**Which of the crystals that contain lead has the minimum direct gap we are after?**

In this example we search 10 crystals that contain lead for one with a minimum direct gap of 2.24 eV, within 0.07 eV. Each candidate's minimum direct gap is calculated in turn with r2SCAN in VASP. These calculations start from crystal structures that had been relaxed with another method, namely rev-vdW-DF2. For every candidate we already know the mean atomic mass, as shown in the following table.

```json
[
  {"candidate": "SiPbP2", "structure": "R3m", "mean atomic mass (u)": 74},
  {"candidate": "ZnPbSeS", "structure": "P6_3mc", "mean atomic mass (u)": 96},
  {"candidate": "SnPbO2", "structure": "P4mm", "mean atomic mass (u)": 89},
  {"candidate": "ZrHf2Pb3O9", "structure": "P4mm", "mean atomic mass (u)": 81},
  {"candidate": "Pb4TeSe2S", "structure": "Pm", "mean atomic mass (u)": 143},
  {"candidate": "VPb3PO8", "structure": "R3m", "mean atomic mass (u)": 64},
  {"candidate": "BePbSeS", "structure": "P6_3mc", "mean atomic mass (u)": 82},
  {"candidate": "ZnPb2O3", "structure": "P4/nmm", "mean atomic mass (u)": 88},
  {"candidate": "PbSnS2", "structure": "R3m", "mean atomic mass (u)": 98},
  {"candidate": "MgPbO2", "structure": "P4/nmm", "mean atomic mass (u)": 66}
]
```

A helpful pattern from earlier results on crystals that contain lead is that a higher mean atomic mass usually comes with a smaller minimum direct gap. We follow it when choosing.

First, PbSnS2: the calculation gives 1.30 eV. Since the value is too low, we look for a lower mean atomic mass. SiPbP2 has 74 u, and its result is 1.22 eV. With SiPbP2, we have moved away from the target despite the rule of thumb. The mean atomic mass alone does not decide the result, and we carry on searching. We are below the target, so we go to VPb3PO8, whose mean atomic mass is lower at 64 u. This gives 3.53 eV. A linear estimate from the last two results suggests a mean atomic mass of about 70 u. Among those left, MgPbO2 is nearest at 66 u. Its result is 2.26 eV. This lies within the tolerance, so we have found our crystal after four runs.